Which of the crystals of space group R-3m has the required volume per atom

Among 14 crystals of space group R-3m, which has a volume per atom of 29.41 Å³, within 0.70 Å³? We calculate the volume per atom for one candidate after another with PBE+D3(BJ) in CP2K 2026.2.

Known values of the mean atomic mass for the candidates are as follows.

```
candidate	mean atomic mass (u)
K4AsF	41.7
KNaCl2	33.2
LiSbO2	40.2
Sb2S3	67.9
Cs2ZnSeSO6	48.9
RbLaS2	72.1
In3Te4	122.1
LiAsO2	28.5
RbBiO2	81.6
Sr2NCl	56.2
Na5CuSb2	52.8
Sr2IN	79.0
CdBr2	90.7
Ca2PI	59.5
```

In earlier results for crystals of space group R-3m, crystals with a higher mean atomic mass mostly have a larger volume per atom. This rule, which applies to crystals of space group R-3m, directs the search.

1. The first candidate is Na5CuSb2. Its volume per atom comes out as 25.84 Å³.
2. The result falls short of the target. We therefore choose Sb2S3, whose mean atomic mass is higher (67.9 u), and obtain 23.60 Å³.
3. Sb2S3 does not follow the expected trend, and its result lies further from the target. Factors other than the mean atomic mass play a part. We continue. To raise the value, we pick a crystal with a higher mean atomic mass, CdBr2 at 90.7 u. It gives 29.31 Å³.

The result meets the target of 29.41 Å³, so this is the crystal that was looked for.